The question is which of 11 point defects in crystals that contain antimony has a defect formation energy of 3.113 eV, within 0.090 eV. I answer it by calculating the candidates one after another with PET-OMAD-S+D3(BJ) in UPET.

Before choosing, I collected the maximum shift of a host atom of each candidate from earlier calculations, as shown in the following table.

```
candidate  crystal structure                                                                defect  max. shift of a host atom (Å)
GaB3SbAs3               Pmm2                             B vacancy (site 2 of 3), cell of 31 atoms                           0.17
Al3Ga2Sb5                R3m                            Sb vacancy (site 2 of 5), cell of 29 atoms                           0.75
BiSb3Te6                 R3m                            Te vacancy (site 4 of 6), cell of 29 atoms                           0.17
Sb4Te3S3                 R3m                      S-on-Te antisite (site 2 of 3), cell of 30 atoms                           0.08
GaIn3Sb4                Amm2                                          Ga vacancy, cell of 31 atoms                           0.53
Sb4Te5Se                  P1                     Sb-on-Te antisite (site 1 of 5), cell of 30 atoms                           0.11
AlGaInSb3               P3m1                                   Al-on-Ga antisite, cell of 24 atoms                           0.01
SnBiSbTe4                  –                            Bi-on-Sb antisite, sheet, cell of 28 atoms                           0.08
InSbTe2Se                  –                    Te vacancy (next to 3 Sb), sheet, cell of 34 atoms                           0.40
PtSbAs                 P2_13                                   Sb-on-As antisite, cell of 48 atoms                           0.12
Sb2Te2Se                R-3m  Sb vacancy, +2% biaxial strain in the (0001) plane, cell of 34 atoms                           0.15
```

To choose the next candidate, I relied on earlier results for point defects in crystals that contain antimony: in these, a larger maximum shift of a host atom mostly comes with a higher defect formation energy.

The first calculation, for the Te vacancy in InSbTe2Se, gives 1.135 eV.

The value is below the target. I therefore chose the Sb vacancy in Al3Ga2Sb5, with its larger maximum shift of a host atom of 0.75 Å, and got 3.100 eV.

This crystal is the one that matches the target of 3.113 eV, so the search is complete.